**A search for a set estimated Vickers hardness across crystals of space group I-4**

The task is to find which of 9 crystals of space group I-4 has an estimated Vickers hardness of 8 GPa, within 1 GPa. We calculate the estimated Vickers hardness one candidate at a time with PET-MAD-S 1.6 in UPET. Earlier calculations give the bulk modulus of each candidate, as listed below.

```
candidate  bulk modulus (GPa)
Si4Ge5Sn                   72
Al4GaP5                    80
Si4SnC5                   194
Al4GaAs5                   67
Al4GaSb5                   51
Al4GaN5                   194
GaIn4As5                   56
GeSn5N8                   113
Si4GeC5                   200
```

For crystals of space group I-4, earlier results link a higher bulk modulus to a higher estimated Vickers hardness in most cases, and the search follows this trend.

We start with Al4GaN5, which gives 19 GPa.

To bring the value down, we pick a crystal with a lower bulk modulus, GeSn5N8 at 113 GPa. It gives 8 GPa.

This crystal meets the target of 8 GPa, so the search ends after two runs.